The goal is a crystal with a maximum zone-centre phonon frequency without LO shift of 218.9 cm⁻¹. A deviation of up to 8.0 cm⁻¹ is accepted. There are 11 crystals of space group Pnma to choose from. We calculate them one by one with PET-OMAD-S in UPET. For all candidates, the mean atomic mass is known in advance. It is given below.

```
candidate  mean atomic mass (u)
NiGe                         66
BaH2                         46
ZrPtSi                      105
PbCl2                        93
LiMgAs                       35
ZrMoSi                       72
Ta2As3                      117
Sr2Si                        68
NiSi                         43
LiMgP                        21
Sr2Sn                        98
```

In earlier results for crystals of space group Pnma, the mean atomic mass and the maximum zone-centre phonon frequency without LO shift mostly move in opposite directions. A higher mean atomic mass thus points to a lower maximum zone-centre phonon frequency without LO shift. This guides the choice.

We start with LiMgAs. The calculated maximum zone-centre phonon frequency without LO shift is 387.3 cm⁻¹. This is too high. So a crystal with a higher mean atomic mass is next: NiGe, with a mean atomic mass of 66 u. It gives 277.4 cm⁻¹. The last two results define a straight line. It meets the target at a mean atomic mass of about 83 u. PbCl2, at 93 u, is nearest among those left. It yields 214.7 cm⁻¹. PbCl2 meets the target with 214.7 cm⁻¹. This took three runs.